At which biaxial strain in the (10-10) plane does the volume per atom of Al2O3 (R-3c) reach 8.256 Å³, within 0.010 Å³? I ran rigid-ion Morse calculations in LAMMPS to find out. The runs are limited to the following settings: -2.4, -1.6, -0.8 and 0 %.

Run 1 at 0 % comes out at 8.337 Å³. The value so far is too high. Since stretching a crystal usually gives it more volume, the next run goes to -0.8 %, which gives 8.255 Å³. Good enough. The search ends here, after two runs in total.